The target is a minimum direct gap of 1.85 eV for Si5Ge (P3m1), with a tolerance of 0.01 eV. The pressure is varied between runs, each calculated with GLLB-SC in GPAW. All calculations use structures relaxed beforehand with PBE. At settings other than 0, 1, 2, 3 and 4 GPa, no runs could be done.

The first run, at 0 GPa, gives 1.73 eV. The first run was made at one end of the available range of settings, and its value was too low. Only settings on one side therefore remain, and the next run, at 1 GPa, gives 1.76 eV. Drawing a straight line through the two most recent results gives an estimate of about 4.0 GPa. At the nearest available setting, 4 GPa, the value is 1.85 eV. Since this value satisfies the tolerance, the search terminates after three runs.